The question was at which biaxial strain in the (001) plane the band gap of TaSbO5 (P2/m) would reach 0.431 eV, within 0.020 eV. Calculations with PBE in Quantum ESPRESSO 7.5 were used to answer it. No settings other than 0, +0.8, +1.6 and +2.4 % could be used for the runs.

A first run was made at 0 %. It gave 0.537 eV.

The first run used the extreme setting at one end of the available range, and its value was already too high. Only settings on one side of it could therefore bring the value down, and the next run used +0.8 %, which gave 0.432 eV.

It fell within the tolerance, so the search stopped at this point.